**Tuning the volume per atom of Ga2SbAs (P-4m2) by biaxial strain in the (110) plane**

Target: a volume per atom of 26.485 Å³ for Ga2SbAs (P-4m2), within 0.050 Å³. Setting varied: biaxial strain in the (110) plane. Method: PBE in VASP 6.6.1. For this question, the choice is limited to -1.6, -0.8, 0, +0.8 and +1.6 %, since those are the only settings at which runs are possible.

Starting at 0 %, we obtain 26.828 Å³. The current value is too high, and stretching a crystal usually gives it more volume. This points to -1.6 % as the next setting. The run gives 26.333 Å³. From a linear estimate through the last two points, the target should be reached at roughly -1.11 %. Running at the nearest setting, -0.8 %, gives 26.587 Å³. No setting meets the tolerance. The target of 26.485 Å³ lies between the results for -1.6 % and -0.8 %, which are neighbours among the available settings, but neither is close enough. The closest is -0.8 %, at 26.587 Å³. A straight line between the two results reaches the target at about -1.12 %.

The following table gives each run in turn, in the same order as they were made.

```
strain (%)  volume per atom (Å³)
0                         26.828
-1.6                      26.333
-0.8                      26.587
```